This section finds the biaxial strain in the (10-10) plane giving Zn2CdHgS4 (P3m1) a minimum direct gap of 0.753 eV, within 0.020 eV, using AM05 calculations in Quantum ESPRESSO. Input structures: relaxed with PBEsol. The permitted settings are -1, 0, +1 and +2 %. No other values can be requested.

At 0 %, the first calculation yields 0.794 eV. This is too high. A single run does not show which direction lowers the value, so a second run is made at +1 %. It gives 0.706 eV. Between 0 % and +1 %, which are neighbours in the set of settings, the result crosses 0.753 eV without coming within the tolerance. Closest: 0 %, 0.794 eV. Estimated position of 0.753 eV by linear interpolation: about +0.5 %.